Which of the crystals that contain tellurium has the density we need

Which of these 13 crystals that contain tellurium has a density of 5.079 g/cm³, to within 0.090 g/cm³? We work through them one at a time with Stillinger-Weber in LAMMPS.

The candidates and their known mean atomic mass are listed in the table below.

| candidate | structure | mean atomic mass (u) |
|---|---|---|
| ZnCd2Te3 | P3m1 | 112 |
| Cd3TeSeS | Cc | 96 |
| Zn5CdTe2Se3S | Cm | 80 |
| Zn3CdTe2S2 | P-4m2 | 78 |
| ZnCd4Te3S2 | R3m | 96 |
| Zn3Cd3Te2Se3S | Cm | 88 |
| Hg4TeSe2S | Cm | 140 |
| Zn5CdTe3Se3 | Cm | 88 |
| Cd6TeS5 | P31m | 80 |
| Cd2TeSe | P-4m2 | 108 |
| Zn3Hg3TeSe5 | P31m | 110 |
| CdHg2Te3 | Imm2 | 149 |
| Zn4TeSe2S | Ama2 | 72 |

A useful guide for crystals that contain tellurium: in earlier results, a higher mean atomic mass mostly came with a higher density. We choose candidates with this in mind. We begin with CdHg2Te3 and obtain 7.341 g/cm³. Above target, so we go to Cd3TeSeS, whose mean atomic mass is lower at 96 u. Result: 5.571 g/cm³. To bring the value down we choose a lower mean atomic mass: Cd6TeS5 has 80 u and gives 5.085 g/cm³. The result lies within the tolerance, so this crystal is the one we wanted.